**Finding the biaxial strain in the (0001) plane that gives Ti3Ta3Si2C4 (P3m1) the wanted strain normal to the plane**

For Ti3Ta3Si2C4 (P3m1), the task is to tune the biaxial strain in the (0001) plane until the strain normal to the plane is 0.54 % to within 0.10 %. The calculations were done with PET-OMat-S in UPET. For reference, the setup only allows runs at -1.6, -0.8, +0.8 and +1.6 %.

The first run, at +1.6 %, gives -1.29 %. The value so far is too low. Since a crystal that is stretched in a plane usually gets thinner across it, the next setting to try is +0.8 %, which gave -0.63 %. A straight-line fit to the last two runs points to about -0.62 %. The nearest setting is -0.8 %, with a result of 0.60 %. That sits within the tolerance of the target, so no further runs are needed. Total: three runs.

Below is the full list of runs, in the same order as they were carried out.

| strain (%) | normal strain (%) |
|---|---|
| 1.6 | -1.29 |
| 0.8 | -0.63 |
| -0.8 | 0.60 |